# Finding the biaxial strain in the (0001) plane that gives Ga2SbAs (R3m) a target volume per atom

For Ga2SbAs (R3m), we look for the biaxial strain in the (0001) plane that gives a volume per atom of 24.629 Å³ within 0.060 Å³, using LDA calculations in CP2K 2026.2. The setup permits runs at -2.25, -1.5, -0.75 and 0 %. No intermediate or further settings enter the calculation.

The first run, at -2.25 %, gives 24.171 Å³. The current value is too low. Since stretching a crystal usually gives it more volume, the search moves to -0.75 %, which gives 24.732 Å³.

We narrow the range between -2.25 % and -0.75 % with a run at -1.5 %. It yields 24.450 Å³. Between the adjacent settings -1.5 % and -0.75 % the result passes the target of 24.629 Å³, but neither value is close enough. The best available is -0.75 %, which gives 24.732 Å³. A linear estimate puts the target at about -1.02 %.